### Which of the films that contain magnesium reaches the wanted ionisation energy

Calculations with HSE06@PBE in GPAW are used to find which of 10 films that contain magnesium has an ionisation energy of 6.14 eV. Candidates are taken one by one, and a deviation of up to 0.05 eV is accepted. Before these calculations, the structures had been relaxed with PBEsol.

Previous calculations provide the band gap for all candidates:

| candidate | crystal structure | film | band gap (eV) |
|---|---|---|---|
| Mg2Ge3O8(100) | – | 10 Å, Mg at the surface | 4.952 |
| CaMgO2(10-10) | R-3m | 5.5 Å | 3.726 |
| CaMg2Bi2(11-20) | P-3m1 | 7.1 Å | 0.874 |
| MgZn3Se2S2(11-20) | P3m1 | 3.9 Å | 4.058 |
| MgCd2Se3(100) | I-4m2 | 8.6 Å | 2.568 |
| MgCdSe2(11-20) | P3m1 | 4.3 Å | 3.381 |
| Mg3HgTe3S(11-20) | P3m1 | 4.5 Å | 3.151 |
| Na2MgCl4(100) | Pbam | 13.7 Å | 5.252 |
| MgTe(10-10) | P6_3mc | 7.9 Å | 2.844 |
| MgZn2Te3(11-20) | P3m1 | 4.4 Å | 3.328 |

For films that contain magnesium, earlier results show that the ionisation energy is mostly higher where the band gap is larger. This helps in choosing which candidate to try.

For a start, Mg2Ge3O8(100) is taken. Its ionisation energy is 6.91 eV.

Too high. The search moves to a smaller band gap and takes MgZn3Se2S2(11-20) (4.058 eV). Its result is 7.02 eV.

The value for MgZn3Se2S2(11-20) moved the wrong way. The rule of thumb based on the band gap is only a guide, and the search continues. Since the value is too high, MgTe(10-10) is chosen next for its smaller band gap, 2.844 eV. It gives 6.14 eV.

That matches the target of 6.14 eV, so this is the crystal sought. The search stops here.